Task: find which of 12 point defects in crystals that contain arsenic had a change in volume per atom of −4.08 %, within 0.20 %. The change in volume per atom was calculated with PET-OMat-S+D3(BJ) in UPET, one candidate at a time. Values of distance to the site's neighbours from earlier calculations, one per candidate:

| candidate | crystal structure | defect | mean distance to neighbours (Å) |
|---|---|---|---|
| Sb2AsS2 | C2/m | I-doped, cell of 30 atoms | 2.9660 |
| AlGa5Sb2As4 | Cm | Ge-doped, cell of 24 atoms | 2.5474 |
| GaIn3AsN3 | Cm | 8.33% S, +1% biaxial strain in the (11-20) plane | 2.4854 |
| Mg6BiSbAs2 | Fmm2 | Ge-doped, cell of 50 atoms | 2.6160 |
| Al2In2Sb3As | Pm | Te-doped, cell of 32 atoms | 2.8373 |
| GaInAs2 | P-4m2 | 25% Ge, +1.5% biaxial strain in the (001) plane | 2.5453 |
| Ga3As2P | P3m1 | N-doped, cell of 24 atoms | 2.0838 |
| Ga6SbAs5 | R3 | Ge-doped, cell of 24 atoms | 2.5213 |
| Ga6As5P | P3m1 | Zn-doped, cell of 36 atoms | 2.4184 |
| Al2GaAs3 | Imm2 | 10% Si | 2.3958 |
| GaAlAs2 | P3m1 | 8.33% Ge | 2.4917 |
| AlGa4As5 | I-4 | Be-doped, cell of 40 atoms | 2.2609 |

Earlier results for point defects in crystals that contain arsenic showed that those with a larger distance to the site's neighbours mostly had a larger change in volume per atom. This guided the choice of candidates.

A first calculation on Be-doped AlGa4As5 gave a change in volume per atom of −1.64 %. To bring the value down toward the target, a smaller distance to the site's neighbours was tried: N-doped Ga3As2P, at 2.0838 Å, which gave −4.11 %. That matched the target of −4.08 % within the tolerance, and the search among crystals stopped here.